The question is which share of Sr replaced by Ba gives Sr5Al9 (R-3m) a lattice parameter a of 6.07 Å, within a tolerance of 0.01 Å. Each step is a calculation with PBE, carried out in GPAW. Runs are available at 0, 20, 60, 80 and 100 % and at no other settings.

The search begins at 60 %, where the result is 5.99 Å. Since the value is too low and the direction is not yet known, a second run is made at 0 %. It yields 5.87 Å. Fitting a straight line to the last two points puts the target near 100 %. At 100 %, the nearest setting available, the result is 6.07 Å. With that, the target of 6.07 Å is met within the tolerance, and three runs turned out to be enough.

The following table brings all of the runs together, keeping the order in which they were done.

\begin{tabular}{lr}
\hline
share replaced (\%) & a (Å) \\
\hline
60 & 5.99 \\
0 & 5.87 \\
100 & 6.07 \\
\hline
\end{tabular}